**Target band gap within crystals that contain silicon**

Sought among 10 crystals that contain silicon: a band gap of 6.6 eV, within 0.2 eV. Candidates are calculated one at a time with PBEsol in GPAW. Crystal structures relaxed with r2SCAN before these calculations. Each candidate with its mean atomic mass, known beforehand:

```
candidate	structure	mean atomic mass (u)
ScInSiGeO7	P1	33.9
SiO2	Fd-3m	20.0
Si2GePb5	Cm	145.6
ZrTi3Si8	Amm2	38.3
TiNb3Si2C6	P3m1	37.9
SiGe	zinc blende	50.4
Ta2V3Si	P6_3/mmc	90.5
Zn2SiO4	I-42d	31.8
SnSiO4	Cmmm	35.1
ZrTiSi2O8	P3	26.9
```

In earlier results for crystals that contain silicon, mean atomic masses and band gaps mostly move in opposite directions: a higher mean atomic mass usually means a smaller band gap. This guides the choice.

For Si2GePb5, the first candidate, band gap is 0.0 eV. Since the target is undershot, the next candidate is Zn2SiO4, whose mean atomic mass is lower at 31.8 u, and it returns 2.7 eV. Below the target, so a lower mean atomic mass is tried next. SiO2, at 20.0 u, gives 6.6 eV. Match found after three runs: this crystal meets 6.6 eV within tolerance.